Finding the thickness of a film with (100) faces that gives Ni2SiGe (Pmn2_1) the wanted mean nearest-neighbour distance

The aim here is to find the thickness of a film with (100) faces at which Ni2SiGe (Pmn2_1) has a mean nearest-neighbour distance of 2.289 Å, within 0.001 Å. The calculations use SevenNet-0 in SevenNet 0.13.0. We only have calculations at 5.1, 6.8, 8.5 and 10.2 Å, so those are the settings to choose from.

Starting at 10.2 Å, we get 2.306 Å. An extreme setting was tried first. The value there is too high. Only one direction is left open. Setting 8.5 Å is run next. It yields 2.300 Å.

Still short of the target, though moving the right way. Going on to 5.1 Å gives 2.289 Å. That result is within the tolerance, which ends the search.

To keep track, the runs above are listed again in the table, in the same order in which they were made.

| thickness (Å) | mean nearest-neighbour distance (Å) |
|---|---|
| 10.2 | 2.306 |
| 8.5 | 2.300 |
| 5.1 | 2.289 |